At what thickness of a film with (10-10) faces does the mean nearest-neighbour distance of InN (wurtzite) reach 2.13 Å, within 0.01 Å? Calculations with MACE-MPA-0 in MACE 0.3.16 are used to answer this. The available settings are limited to 6.2, 9.3, 12.4 and 15.5 Å.

We start at 6.2 Å, which gives 2.11 Å.

The value from the first run, at the end of the range, is too low. The search therefore continues on the one remaining side with 9.3 Å, which yields 2.13 Å. With this result inside the tolerance, the search is complete after two runs.